**Finding the biaxial strain in the (001) plane that gives SiS2 (Ibam) a target effective hole mass**

We look for the biaxial strain in the (001) plane at which SiS2 (Ibam) has an effective hole mass of 1.651 mₑ, within 0.009 mₑ, and run PBE+D3(BJ) calculations in the unnamed plane-wave code to find it. For this question, the data set offers runs at 0, +0.8, +1.6 and +2.4 % and nowhere else.

The first run, at 0 %, gives 1.530 mₑ. A value that is too low at the outermost setting leaves only one direction open. The search therefore tries +1.6 % next and obtains 1.652 mₑ. That matches the target of 1.651 mₑ within the tolerance, and the search ends after two runs.